Problem: at which biaxial strain in the (0001) plane does the density of Ge3Sn (P6_3mc) reach 5.34 g/cm³, within 0.01 g/cm³? We answer this with calculations using MACE-MPA-0 in MACE. Only the settings -1, -0.5, 0, +0.5 and +1 % are available for the calculations.

At +1 %, the calculation gives 5.23 g/cm³. The value so far is too low. We know that stretching a crystal usually lowers its density. This tells us which side to search. The next setting is +0.5 %, and it gives 5.27 g/cm³. A straight line through the last two runs reaches the target at about -0.38 %. The nearest available setting is -0.5 %. It gives 5.34 g/cm³. The value matches the target within the tolerance. The search is complete after three runs.